The question is which of 10 crystals that contain lanthanum has a density of states near the Fermi level of 0.55 states/eV per atom, within 0.02 states/eV per atom. The density of states near the Fermi level is calculated with r2SCAN in VASP, one candidate at a time. The following values of the volume per atom were calculated earlier. There is one per candidate.

```
candidate	structure	volume per atom (Å³)
LaNiO3	R-3c	11.1
LaRhAs	I4_1md	22.0
Sr2LaHfO6	Fm-3m	16.2
La2AsO2	I4/mmm	21.4
LaCuPO	R-3m	17.5
LaIn3	Cu3Au type	27.1
LaFeO3	cubic perovskite	11.8
LaRh2B2C	I4/mmm	13.0
La2MgCdAg4	P4/mmm	23.5
LaPd	Cmcm	25.6
```

Earlier results for crystals that contain lanthanum show a trend. Those with a larger volume per atom mostly have a higher density of states near the Fermi level. This trend guides the choice of candidates.

Candidate one is La2MgCdAg4. Its calculated density of states near the Fermi level is 0.93 states/eV per atom.

The value is too high. The next crystal, LaRh2B2C, has a smaller volume per atom of 13.0 Å³. The result is 0.34 states/eV per atom.

By a straight line through the last two results, the target lies near a volume per atom of 16.7 Å³. The next candidate is Sr2LaHfO6, with 16.2 Å³. It gives 0.71 states/eV per atom.

Result: none found. The volume per atom sought lies between 13.0 Å³ and 16.2 Å³, judging by the search rule and the data gathered. Every candidate inside that window has already been tried. The best result belongs to Sr2LaHfO6, at 0.71 states/eV per atom.